# Finding the strain along [0001] under uniaxial stress at which Cd3Te2Se (P3m1) reaches a chosen volume per atom

This part asks at which strain along [0001] under uniaxial stress the volume per atom of Cd3Te2Se (P3m1) comes to 31.001 Å³, with a tolerance of 0.020 Å³. To answer this, calculations were run with LDA in VASP 6.6.1. Only a fixed set of settings is available for the runs, namely -3.6, -2.4, -1.2 and 0 %.

A first run is made at 0 %, and it gives 31.134 Å³. Because stretching a crystal usually gives it more volume, and the value at this point is too high, it makes sense to move to -2.4 %. This run gave 30.849 Å³. A linear estimate from the last two runs gives about -1.1 %. The next run is therefore made at -1.2 %, the nearest available setting, and gives 30.993 Å³. The result is within the tolerance, so the search is complete after three runs.